### The volume per atom of ZnGeSeC (I2_12_12_1) as a function of biaxial strain in the (100) plane: search for the target value

Sought is the biaxial strain in the (100) plane at which ZnGeSeC (I2_12_12_1) has a volume per atom of 18.161 Å³, within 0.030 Å³. Calculations with SevenNet-l3i5 in SevenNet are used. Runs are restricted to 0, +1.5, +3 and +4.5 %, and no other settings can be used.

Starting at 0 %, the result is 17.596 Å³. It is known that stretching a crystal usually gives it more volume. With the current value too low, +3 % was therefore chosen next, and 17.997 Å³ was obtained. From a straight line through the last two results, the target is expected at about +4.2 %. The run at +4.5 %, the nearest possible, gives 18.155 Å³. The result at +4.5 %, 18.155 Å³, meets the target of 18.161 Å³. Three runs were needed in total.